Calculations with r2SCAN in the unnamed code were run one candidate at a time to find which of 11 crystals of space group P3m1 gives a mean nearest-neighbour distance of 2.04 Å within 0.02 Å.

The mean atomic mass was known for each candidate in advance:

| candidate | mean atomic mass (u) |
|---|---|
| AlGa2InP4 | 50.64 |
| AlB2Sb2As | 61.17 |
| SiGe2Sn | 73.01 |
| InFeAsN | 64.90 |
| TiMoC2 | 41.96 |
| ScIn5N6 | 58.59 |
| AlGaInN3 | 42.26 |
| Hg6SeS5 | 120.23 |
| Ti2Ta2CN | 80.61 |
| TiSi2SnO8 | 29.23 |
| Ge3Sn2C | 77.89 |

The candidates were ordered using a trend found in earlier results for crystals of space group P3m1: those with a higher mean atomic mass mostly had a larger mean nearest-neighbour distance.

1. A first calculation for AlGa2InP4 returned 2.39 Å.
2. The value was above the target. TiSi2SnO8 followed, with a lower mean atomic mass of 29.23 u, and yielded 1.66 Å.
3. A straight-line estimate through the two latest results pointed to a mean atomic mass near 40.37 u. Among the candidates left, TiMoC2 (41.96 u) was closest. Its result was 2.05 Å.

This crystal satisfied the criterion, and the search was closed.